Goal: find, among 12 crystals of three elements, one with a density of 3.17 g/cm³ (±0.40 g/cm³). Each candidate is calculated in turn with PBE in VASP.

For all candidates the mean atomic mass is known already:

```
candidate         structure  mean atomic mass (u)
NbAl2Ni               I-4m2                    51
ZrHf5N6               P-6m2                    89
YCuO2              P6_3/mmc                    46
Si6SnPb               P-42m                    62
Ca5ZnO6                P2/m                    30
Co3Ni2Pd              P-3m1                    67
CaOsS3     cubic perovskite                    65
Ca4Al6O13             I-43m                    23
CsAu2Br3               Cmcm                   128
Co2IrSi6               Immm                    53
AlSbO3     cubic perovskite                    39
WMoN                   P2/m                    98
```

Going by past results for crystals of three elements, those with a higher mean atomic mass mostly show a higher density, and the candidate is chosen accordingly.

The first candidate is AlSbO3, with a density of 6.18 g/cm³. Too high. A lower mean atomic mass should help, so Ca4Al6O13 (23 u) comes next and yields 2.52 g/cm³. A linear estimate from the last two points gives a mean atomic mass of about 26 u. Ca5ZnO6 (30 u) is nearest and gives 3.71 g/cm³. Short answer: no hit. If the results so far and the search rule hold, the wanted crystal should have its mean atomic mass between 23 u and 30 u, and the untried candidates all lie outside that range. Closest result: Ca5ZnO6 with 3.71 g/cm³.